Among 10 crystals of space group R3c, one with a lattice parameter a of 5.5609 Å, within 0.0700 Å, is to be found. Candidates are calculated one by one with SevenNet-0+D3(BJ) in SevenNet 0.13.0. We already know the mean atomic mass of all candidates:

```
candidate  mean atomic mass (u)
AlGaO3                    28.94
LiNbS3                    39.21
CdTiO3                    41.65
MgSiO3                    20.08
LuAlO3                    49.99
MgZrO3                    32.71
NaNbO3                    32.78
NaSbS3                    48.19
NaNbS3                    42.42
HfCdO3                    67.78
```

For crystals of space group R3c, earlier results suggest that the lattice parameter a tends to be larger when the mean atomic mass is higher. We let this guide the search.

1. We start with MgZrO3. The calculation gives 5.3133 Å.
2. This is too low, so we turn to a crystal with a higher mean atomic mass: LiNbS3, with 39.21 u. It gives 6.1360 Å.
3. From a straight line through the last two results we estimate a mean atomic mass of 34.67 u. The nearest candidate left is NaNbO3, with 32.78 u, giving 5.5234 Å.

This crystal meets the requirement, and we stop here after three runs.